# Finding the pressure that gives NaBr (rock salt) the wanted maximum zone-centre phonon frequency without LO shift

To find the pressure that brings the maximum zone-centre phonon frequency without LO shift of NaBr (rock salt) to 188.1 cm⁻¹, within a tolerance of 3.0 cm⁻¹, a sequence of PBEsol calculations was run with VASP. Calculations are available only at 0, 2, 4 and 6 GPa, so the answer has to be drawn from these settings.

A calculation at 0 GPa provides the starting value of 137.5 cm⁻¹. A value that is too low at the very end of the range leaves only the settings on one side to be tried, and the search accordingly moved to 2 GPa, where the result was 167.8 cm⁻¹. The last two results, joined by a straight line, point to a setting of about 3.3 GPa. The nearest one, 4 GPa, gives 189.2 cm⁻¹. This value is within the tolerance of the target, so no further runs were needed, and the search was complete after three runs.

Taken together, these calculations are summarized below in the order in which they were made.

```json
[
  {"pressure (GPa)": 0, "max. phonon at Γ, no LO shift (cm⁻¹)": 137.5},
  {"pressure (GPa)": 2, "max. phonon at Γ, no LO shift (cm⁻¹)": 167.8},
  {"pressure (GPa)": 4, "max. phonon at Γ, no LO shift (cm⁻¹)": 189.2}
]
```